Target electron affinity: candidates from films with (001) faces

This search goes through 8 films with (001) faces one at a time, calculating the electron affinity with PBE in SIESTA 5.4.2, until one reaches 3.385 eV within 0.070 eV. These runs used structures relaxed previously with r2SCAN. The band gap of each candidate is known from earlier calculations:

```json
[
  {"candidate": "MoPbO4(001)", "crystal structure": "I4_1/a", "film": "9.0 Å", "band gap (eV)": 2.53},
  {"candidate": "HfTiO4(001)", "crystal structure": "C2/m", "film": "19.6 Å", "band gap (eV)": 3.15},
  {"candidate": "NaBrO3(001)", "crystal structure": "P2_13", "film": "13.3 Å", "band gap (eV)": 4.42},
  {"candidate": "ZrO2(001)", "crystal structure": "P2_1/c", "film": "5.2 Å", "band gap (eV)": 3.86},
  {"candidate": "ZrTiO4(001)", "crystal structure": "P2_1", "film": "15.4 Å", "band gap (eV)": 2.60},
  {"candidate": "ZrHfO4(001)", "crystal structure": "P-42_1m", "film": "6.4 Å", "band gap (eV)": 3.97},
  {"candidate": "RbBSe3(001)", "crystal structure": "P2_1/c", "film": "8.9 Å", "band gap (eV)": 1.71},
  {"candidate": "BiS2(001)", "crystal structure": "C2/m", "film": "22.0 Å", "band gap (eV)": 1.19}
]
```

Previous results suggest that, for films with (001) faces, the electron affinity is mostly smaller where the band gap is larger. Candidates are picked with this in mind. We begin with ZrHfO4(001). Its electron affinity is calculated as 2.066 eV. Below target, hence a candidate with a smaller band gap: MoPbO4(001), with 2.53 eV, giving 4.170 eV. By a linear estimate the target sits at a band gap of about 3.07 eV, so the next candidate is HfTiO4(001), with 3.15 eV, the nearest of those left. Result: 3.373 eV. That matches the target of 3.385 eV. Search closed after three runs.